Crystals of space group Pnnm: screening by minimum direct gap

For 8 crystals of space group Pnnm, the question is which one has a minimum direct gap of 0.80 eV within 0.03 eV. Runs use PBE with GPAW 26.7.0, one crystal at a time. Before these calculations, all structures had been relaxed with PBEsol.

The candidates and their mean atomic masses, known in advance:

```
candidate,mean atomic mass (u)
InS,73.4
AlGaCu2O4,36.0
RuS2,55.1
RuAs2,83.6
SrCl2,52.8
RuP2,54.3
OsSb2,144.6
OsSe2,116.1
```

Earlier results for crystals of space group Pnnm show that those with a higher mean atomic mass mostly have a smaller minimum direct gap. This trend guides the choice of candidates, and it applies only to crystals of space group Pnnm. The search begins with InS, whose minimum direct gap comes out at 1.56 eV. Too high: the search moves to a higher mean atomic mass, choosing RuAs2 (83.6 u). The result is 0.81 eV. The search stops here, since this crystal meets the target. Total: two runs.